**A target linear thermal expansion coefficient at 300 K among crystals of space group C2/m**

The aim is to find which of 11 crystals of space group C2/m has a linear thermal expansion coefficient at 300 K of 5 ×10⁻⁶/K, within 1 ×10⁻⁶/K. The linear thermal expansion coefficient at 300 K is calculated for one candidate at a time with PBEsol in Quantum ESPRESSO 7.5. Earlier calculations provide the bulk modulus of each candidate, as listed below.

| candidate | bulk modulus (GPa) |
|---|---|
| BaSrCd4As4 | 52.4 |
| In2Si2O7 | 162.2 |
| Ca2MgC3N6 | 82.4 |
| ScAlN2 | 183.9 |
| Na3ScIn2S6 | 52.2 |
| ScGa2Cu3O6 | 160.5 |
| BaMg2SbAs | 43.5 |
| BaSrMg4Sb4 | 40.1 |
| NbAs2 | 139.1 |
| Mg3As2 | 56.3 |
| NaLi2Co3O6 | 155.1 |

Earlier results for crystals of space group C2/m show that those with a higher bulk modulus mostly have a smaller linear thermal expansion coefficient at 300 K. This was used to guide the choice of the next candidate. BaSrCd4As4 is calculated first, with a result of 14 ×10⁻⁶/K. The result is above the target, so we choose a crystal with a higher bulk modulus, namely NaLi2Co3O6 (155.1 GPa). It gives 12 ×10⁻⁶/K. Too high, so a crystal with a higher bulk modulus is tried: ScAlN2, at 183.9 GPa, which gives 6 ×10⁻⁶/K. This is within the tolerance, and the search ended after three runs with this crystal.